The task is to find the pressure at which LaFeBi2O6 (R3) has a lattice parameter a of 5.815 Å, within 0.006 Å. I use PBEsol in VASP for the calculations. I can only run the calculations at 0, 5, 10, 15 and 20 GPa, so the answer must be picked from these settings.

I start at 0 GPa and get 5.910 Å.

With the value too high, I look at what we know: pressure usually shortens the lattice parameters. This points me to 10 GPa, and that run gives 5.846 Å.

According to a linear estimate from the last two runs, about 14.8 GPa should hit the target. The nearest available choice is 15 GPa. It yields 5.816 Å.

This meets the target of 5.815 Å within the tolerance, and the search stops.